To find the biaxial strain in the (111) plane that gives TiRuTe (half-Heusler) a volume per atom of 19.28 Å³ within 0.04 Å³, I ran a series of r2SCAN calculations with VASP. I could run the calculations only at the following settings: 0, +1.5, +3 and +4.5 %.

At 0 %, the first calculation yielded 18.97 Å³.

The last result was too low, and because stretching a crystal usually gives it more volume, the following run used +1.5 %. It returned 19.26 Å³. This is within the tolerance, so the search ended there after two runs.